**Setting the volume per atom of Si (P6_3/mmc) by variation of strain along [1-100] under uniaxial stress**

The aim was to find the strain along [1-100] under uniaxial stress at which the volume per atom of Si (P6_3/mmc) reached 20.104 Å³, within 0.020 Å³. This was determined by calculations with PBEsol in GPAW. Only the settings -1.2, 0, +1.2 and +2.4 % were accessible to the calculations.

The first run, at +1.2 %, gave 20.254 Å³. The current value was too high, and because stretching a crystal usually gives it more volume, the search turned to the side this implied. At -1.2 % the result was 19.964 Å³. A linear estimate from the last two runs placed the target near 0.0 %. The run was made at the closest available setting, 0 %, and gave 20.108 Å³. The value was within the tolerance, so the search concluded after three runs.